A crystal with a set elastic constant C33 among crystals that contain magnesium

13 crystals that contain magnesium are candidates. Target elastic constant C33: 302.33 GPa, within 10.00 GPa. Each is calculated in turn with PET-OMat-S in UPET.

The volume per atom of each candidate is known from earlier calculations.

| candidate | structure | volume per atom (Å³) |
|---|---|---|
| Mg2Zn2HgTe5 | R3m | 32.98 |
| Mg3HgS4 | P3m1 | 24.03 |
| Mg4PbSb2P2 | P4/mmm | 27.60 |
| BaSrMg4 | P6_3mc | 32.41 |
| Mg3Se2S | I-4m2 | 25.62 |
| Mg2MoB6 | P6/mmm | 9.26 |
| Mg2SiGeO6 | R3 | 9.57 |
| Mg2Zn5CdTe8 | R3m | 31.61 |
| Mg4ZnCdAs4 | P-4m2 | 21.12 |
| MgCd4SeS4 | R3m | 26.26 |
| MgZn3Cd2O6 | P3m1 | 13.82 |
| MgHgS2 | R3m | 24.95 |
| Mg5Co9As7 | P-6 | 14.14 |

Among crystals that contain magnesium, a larger volume per atom has mostly gone with a lower elastic constant C33 in earlier results. The choice follows this. First candidate: Mg3Se2S, elastic constant C33 60.26 GPa. The result is too low, so Mg2MoB6 follows, its volume per atom smaller at 9.26 Å³. Result 305.36 GPa. This crystal meets the target of 302.33 GPa within tolerance. Search ends.